### Which pressure gives ZnCdSn2O4 (Imm2) the band gap we want

The question here is at which pressure the band gap of ZnCdSn2O4 (Imm2) reaches 0.91 eV, within 0.02 eV. We answer it with HSE06@PBE calculations in GPAW 26.7.0. Before these calculations, all structures were relaxed with r2SCAN+D3(BJ). Only a fixed set of settings is available for runs, namely 0, 1.5, 3 and 6 GPa.

The first run, at 0 GPa, gives 1.30 eV. The first run already used the setting at one end of the range, and the result came out too high. That leaves only the settings on one side, so the next run uses 1.5 GPa, which gives 1.16 eV. The last two runs, joined by a straight line, point to about 4.2 GPa. So we take 3 GPa, the closest available setting, which gives 1.06 eV. A linear estimate based on the last two runs lands at about 5.3 GPa. The run at the nearest setting, 6 GPa, gives 0.92 eV. This falls inside the tolerance, so the search is finished.